The aim is to find which of 12 crystals of three elements has a maximum zone-centre phonon frequency without LO shift of 226.7 cm⁻¹, to within 20.0 cm⁻¹. The maximum zone-centre phonon frequency without LO shift is calculated for one candidate at a time with PET-MAD-S 1.6 in UPET.

For each candidate, the mean atomic mass is known in advance:

<table>
<tr><th>candidate</th><th>structure</th><th>mean atomic mass (u)</th></tr>
<tr><td>MgGeSe2</td><td>P3m1</td><td>64</td></tr>
<tr><td>Al6AsP5</td><td>P3m1</td><td>33</td></tr>
<tr><td>NbVN2</td><td>P3m1</td><td>43</td></tr>
<tr><td>In5Sb3P2</td><td>R3m</td><td>100</td></tr>
<tr><td>CaTlBi</td><td>half-Heusler</td><td>151</td></tr>
<tr><td>W2Si3Ge</td><td>Cm</td><td>87</td></tr>
<tr><td>TiWC</td><td>R3m</td><td>81</td></tr>
<tr><td>WSO6</td><td>P42_12</td><td>39</td></tr>
<tr><td>ZnCd3Se4</td><td>Cmmm</td><td>90</td></tr>
<tr><td>HfPb3F10</td><td>Pmmm</td><td>71</td></tr>
<tr><td>Zn4Te3Se</td><td>I-42m</td><td>90</td></tr>
<tr><td>MgZn3Se4</td><td>I-42m</td><td>67</td></tr>
</table>

Earlier results for crystals of three elements show that those with a higher mean atomic mass mostly have a lower maximum zone-centre phonon frequency without LO shift, which guides the choice of candidate. HfPb3F10 is tried first and gives 522.9 cm⁻¹. The value is above the target. The next candidate has a higher mean atomic mass: ZnCd3Se4, at 90 u, which gives 232.7 cm⁻¹. This is the crystal that matches 226.7 cm⁻¹, so the search finishes here.